The aim is to find the pressure at which the density of TiCoSb (half-Heusler) equals 7.879 g/cm³ to within 0.010 g/cm³. Calculations were performed with r2SCAN+rVV10 in VASP. The computed settings are restricted to 0, 2, 4 and 6 GPa.

The first run, at 0 GPa, gives 7.615 g/cm³. The value obtained so far is too low, and pressure raises the density. The search therefore moved to 2 GPa, where the result is 7.709 g/cm³. Drawing a straight line through the last two points places the target at about 5.6 GPa. The run at 6 GPa, the nearest available setting, gives 7.886 g/cm³. The deviation from the target of 7.879 g/cm³ is within the tolerance, and the search ends after three runs.